For Ru (hcp), the pressure is sought at which its lattice parameter c comes to 4.2276 Å, within 0.0008 Å, by means of PET-OMAD-S calculations performed with UPET. Calculations are available only at 0, 1.5, 3 and 4.5 GPa, so the answer can be given only in terms of these settings.

Starting at 0 GPa, the first run returns 4.2442 Å. The value obtained so far is too high, and since pressure usually shortens the lattice parameters, the next run was placed at 3 GPa, which gave 4.2329 Å. A linear estimate from the two latest runs gives about 4.4 GPa for the target, and the nearest available setting, 4.5 GPa, produces 4.2275 Å. No further calculation is required, as this result already lies within the tolerance.